The task is to find the biaxial strain in the (0001) plane at which NaCNO (R3m) has a volume per atom of 14.45 Å³, to within 0.05 Å³. The calculations use PBEsol in VASP. Only the settings -2.4, -1.2, 0, +1.2 and +2.4 % are available for runs.

The first run, at 0 %, gives 14.19 Å³.
It is known that stretching a crystal usually gives it more volume. The value so far is too low, so the next run uses +2.4 %, with a result of 14.71 Å³.
The linear estimate from the last two runs is about +1.2 %. We use the closest setting, +1.2 %, and get 14.45 Å³.
This meets the target of 14.45 Å³ within the tolerance, and the search stops.